## Screening crystals that contain aluminium by minimum direct gap

The task was to find, among 9 crystals that contain aluminium, one whose minimum direct gap was 0.5 eV within 0.1 eV. Candidates were calculated one at a time with PBEsol in VASP 6.6.1. From earlier calculations, the candidates had the following values of volume per atom:

| candidate | volume per atom (Å³) |
|---|---|
| KAlMo2O8 (P-3m1) | 15.7 |
| Al4Ga2Sb5As (Cm) | 28.0 |
| Al3As3N8 (Pm) | 11.8 |
| AlB3N4 (P-4m2) | 6.9 |
| Al2AsP (Pmc2_1) | 21.6 |
| AlGa2N3 (Cc) | 11.1 |
| Al2In5As5P2 (R3m) | 25.8 |
| AlInP2 (R3m) | 22.8 |
| Li2AlGaO4 (Pmn2_1) | 10.3 |

The choice was guided by earlier results for crystals that contain aluminium: a larger volume per atom mostly went with a smaller minimum direct gap. The first candidate was AlB3N4, with a minimum direct gap of 3.3 eV. Too high: the next choice was AlInP2, whose volume per atom was larger at 22.8 Å³. The result was 1.5 eV. Since the result was too high, we chose Al4Ga2Sb5As, with a larger volume per atom of 28.0 Å³. It gave 0.5 eV. This was the crystal the search had been looking for, found after three runs.